## Tuning the volume per atom of AgPS3 (C2/m) by share of S replaced by Te

I want to know at what share of S replaced by Te the volume per atom of AgPS3 (C2/m) comes to 25.359 Å³, within 0.200 Å³, and I determine this from PBE calculations run in VASP. Only the following settings can be run: 0, 16.7, 50, 83.3 and 100 %.

A first calculation at 50 % yields 28.657 Å³. Too high. A single run gives no direction, so I added a run at 16.7 % and got 26.085 Å³. A linear estimate from the last two points puts the target near 7 %. I ran the closest setting, 0 %, and got 25.241 Å³. This is close enough to the target of 25.359 Å³, and the search ends after three runs.